### Finding the right share of Sn replaced by C for a target lattice parameter b of Si2Sn (I4_1/amd)

The question here: at what share of Sn replaced by C does the lattice parameter b of Si2Sn (I4_1/amd) reach 5.792 Å, within 0.060 Å? We answer it with PBEsol calculations in VASP 6.6.1. Only the settings 0, 25, 50, 75 and 100 % can actually be computed here.

Starting at 25 %, we obtain 5.513 Å. That is too low, and one run cannot tell us which way to go, so we try 75 % next. It gives 4.985 Å. The last step went the wrong way, and a run at 0 %, on the other side, gives 5.780 Å. That is within the tolerance, so the search ends here after three runs.